Which of the crystals of space group Imm2 has the target volume per atom?

This search covers 11 crystals of space group Imm2. The goal is a volume per atom of 15.04 Å³ within 0.80 Å³, and we calculate candidates one at a time using PET-OMAD-S in UPET 0.3.1. The table below lists the mean atomic mass of each candidate, which is already known.

| candidate | mean atomic mass (u) |
|---|---|
| ZnCd2Te3 | 112 |
| AlB4Sb3As2 | 59 |
| NaLiC2 | 13 |
| BeCd2Te3 | 103 |
| Ti3Al6CuPt2 | 63 |
| WMo3N2 | 83 |
| Ga3In2As3N2 | 69 |
| In2AuSb3 | 132 |
| ZrHfTi2NbN5 | 53 |
| Al4GaAs2P3 | 42 |
| Al2In3Sb3As2 | 91 |

Past results for crystals of space group Imm2 point the way: a higher mean atomic mass has mostly come with a larger volume per atom, and the choice follows from that.

1. Our first calculation is for Ga3In2As3N2 and gives 19.41 Å³.
2. Being too high, this points towards a lower mean atomic mass. The candidate ZrHfTi2NbN5, with a mean atomic mass of 53 u, gives 10.51 Å³.
3. Too low a value calls for a higher mean atomic mass. The candidate Ti3Al6CuPt2, with 63 u, is calculated next and gives 14.82 Å³.

The calculation for Ti3Al6CuPt2 gives 14.82 Å³ and meets the target. The search took three runs.